We have 12 films with (001) faces and want one whose ionisation energy is 4.95 eV, plus or minus 0.10 eV. One candidate at a time, we calculate it with LDA in VASP 6.6.1. Before these calculations, the crystal structures had already been relaxed with r2SCAN.

From earlier calculations, we already know the band gap of each candidate:

| candidate | crystal structure | film | band gap (eV) |
|---|---|---|---|
| ThGeO4(001) | I4_1/a | 8.6 Å | 3.77 |
| NaBrO3(001) | P2_13 | 13.3 Å | 4.43 |
| CsI3(001) | Pnma | 10.1 Å | 1.87 |
| BaWO4(001) | I4_1/a | 12.5 Å | 4.43 |
| NaAgCl2(001) | – | 11 Å, Na at the surface | 1.57 |
| RbCl(001) | rock salt | 6.7 Å | 4.59 |
| Hf2N2O(001) | C2/c | 9.6 Å | 0.65 |
| HfO2(001) | P2_1/c | 7.9 Å | 4.08 |
| Al4GeO8(001) | C2/m | 15.1 Å | 2.11 |
| AgCl(001) | – | 11 Å, Ag at the surface | 0.86 |
| GeO2(001) | P4_12_12 | 12.6 Å | 2.10 |
| TaInO4(001) | P2/c | 10.4 Å | 2.69 |

For films with (001) faces, the band gap and the ionisation energy have mostly risen together in earlier results: a larger band gap, a higher ionisation energy. That tells us where to look next.

We start with NaBrO3(001), and its ionisation energy comes out at 7.08 eV.

Too high. We go to a smaller band gap and take Al4GeO8(001), whose band gap is 2.11 eV. That gives 6.88 eV.

We're over the target, so the next candidate should have a smaller band gap. Hf2N2O(001) has 0.65 eV, and it comes out at 2.98 eV.

A straight line through the last two results puts the target at a band gap of about 1.39 eV. Of the crystals left, NaAgCl2(001) comes nearest with 1.57 eV, and it gives 5.01 eV.

So this crystal is the match, and the search ends after four runs.